# Matching a target ionisation energy within sheets that contain manganese

The question is which of 10 sheets that contain manganese reaches an ionisation energy of 6.6 eV, within 0.1 eV. Each candidate is calculated in turn, with rev-vdW-DF2 in VASP. For each candidate, earlier calculations provide the band gap. These values are listed below.

| candidate | form | band gap (eV) |
|---|---|---|
| MnSnP2S6 | 2 layers | 1.0 |
| MnCdCl4 | 2 layers | 1.8 |
| MnBi2S4 | single layer | 0.9 |
| MnNi2Cl6 | single layer | 0.5 |
| MnGeP2Se6 | single layer | 0.7 |
| MnI2 | 2 layers | 0.9 |
| MnCl2 | 2 layers | 1.5 |
| TiMnI6 | 2 layers | 0.3 |
| MnBi2Te4 | 2 layers | 0.5 |
| MnSnCl6 | single layer | 1.2 |

The choice uses a trend seen before in sheets that contain manganese. Crystals of this kind with a larger band gap mostly have a higher ionisation energy.

The first candidate, MnNi2Cl6, gives 6.3 eV.

The last result is too low, so the search moves to a larger band gap. MnGeP2Se6 (0.7 eV) gives 5.2 eV.

MnGeP2Se6 moved the value away from the target, against the rule of thumb. The band gap alone does not decide the result. The search continues. As the value is below the target, MnCl2 is chosen next for its larger band gap of 1.5 eV. It yields 6.4 eV.

Below the target. Next candidate: MnCdCl4, with a larger band gap of 1.8 eV. Result: 6.5 eV.

This crystal is the one sought. The search ends.